We look for a crystal among 9 crystals that contain magnesium whose density is 4.3 g/cm³, to within 0.1 g/cm³. Each candidate is calculated separately with PBE, using the unnamed code. For every candidate, the mean atomic mass is known beforehand. It is given in the following table.

| candidate | structure | mean atomic mass (u) |
|---|---|---|
| Mg3CdTe4 | P-4m2 | 86.97 |
| Mg2O | Pmm2 | 21.54 |
| Mg4Au | Cmmm | 58.84 |
| Mg3Re | P6_3/mmc | 64.78 |
| LaMg6Sb | Amm2 | 50.81 |
| Mg3SeS2 | Fmmm | 36.00 |
| MgCd2Se3 | P3m1 | 81.01 |
| Mg3ZnS4 | P-4m2 | 33.32 |
| Mg2Si3N3 | P-62m | 21.86 |

For crystals that contain magnesium, earlier results indicate that the density is mostly higher when the mean atomic mass is higher. The next candidate is chosen with this in mind.

Run 1: Mg2Si3N3, which gives 2.9 g/cm³. That is too low, so a crystal with a higher mean atomic mass is next: LaMg6Sb, with a mean atomic mass of 50.81 u. It gives 3.3 g/cm³. The result is below the target. We therefore choose a candidate with a higher mean atomic mass, namely Mg3Re (64.78 u), and obtain 6.0 g/cm³. Joining the two latest results by a straight line, we expect the target near a mean atomic mass of 55.98 u. We take Mg4Au, whose mean atomic mass of 58.84 u is nearest, and obtain 4.3 g/cm³. This value matches the target of 4.3 g/cm³, so the crystal is the one sought, and we stop here.